Task: find which of 13 crystals of three elements had a maximum zone-centre phonon frequency without LO shift of 473.57 cm⁻¹, within 20.00 cm⁻¹. The maximum zone-centre phonon frequency without LO shift was calculated with vdW-DF3-opt2 in Quantum ESPRESSO, one candidate at a time.

For each candidate the volume per atom had been calculated before. The table gives these values.

```
candidate           volume per atom (Å³)
GeSb2Te4 (R3m)                      31.6
Sr2SiO4 (I4/mmm)                    12.0
MgSc2Se4 (R-3m)                     27.3
Sn3Te2Se (P-3m1)                    30.4
SrRu2O6 (P-31m)                     13.5
Sc3InO (Pm-3m)                      17.1
GaInSe3 (P6_3/mmc)                  25.0
MgZnS2 (P-4m2)                      21.1
La3MgO (Pm-3m)                      26.3
Cd2SiO4 (I4/mmm)                    10.6
InNi2Cu (P4/mmm)                    13.0
SiPb2O4 (I4/mmm)                    12.8
TiAlPt2 (P4/mmm)                    14.8
```

Earlier results for crystals of three elements showed that those with a larger volume per atom mostly had a lower maximum zone-centre phonon frequency without LO shift. This guided the choice of candidates.

Started with La3MgO, which gave 336.17 cm⁻¹. Result too low. Moved to a smaller volume per atom with MgZnS2 (21.1 Å³): 349.84 cm⁻¹. Since the value was too low, the next candidate needed a smaller volume per atom. Sc3InO, at 17.1 Å³, was run and gave 467.43 cm⁻¹. The value fell within the tolerance, so the search ended with this crystal.